**Adjusting biaxial strain in the (0001) plane to set the density of states near the Fermi level of CoNiMo2Si2 (R-3m)**

The aim is to find the biaxial strain in the (0001) plane at which the density of states near the Fermi level of CoNiMo2Si2 (R-3m) equals 0.696 states/eV per atom to within 0.005 states/eV per atom. Calculations were performed with PBEsol in Quantum ESPRESSO. Calculations are available only at -1, 0, +1 and +2 %.

The search starts at 0 %, with a result of 0.666 states/eV per atom. As the value is below the target and its dependence on the setting is not yet known, a further run was made at +1 %, yielding 0.631 states/eV per atom.

A straight line through the last two runs reaches the target at about -0.9 %. The nearest available setting is -1 %, which gives 0.697 states/eV per atom. This meets the target within the tolerance, so the search terminates.